### Dependence of the lattice parameter c of AlGa3PN3 (Cm) on share of Ga replaced by Zn

Calculations with r2SCAN in the unnamed code serve to find the share of Ga replaced by Zn that brings the lattice parameter c of AlGa3PN3 (Cm) to 5.817 Å, to within 0.004 Å. Calculations are available only at 0, 5.56, 8.33 and 16.67 %, so the answer must be chosen from these settings.

The search begins at 0 % with a value of 5.764 Å. The opening run, at the outermost setting, returned a value that is too low. The remaining candidates all lie on one side of it, so 5.56 % follows, with a result of 5.802 Å. A linear estimate places the target at about 7.8 %. At 8.33 %, the nearest available setting, the result is 5.819 Å. The target of 5.817 Å is thereby reached within the tolerance, after three runs in total.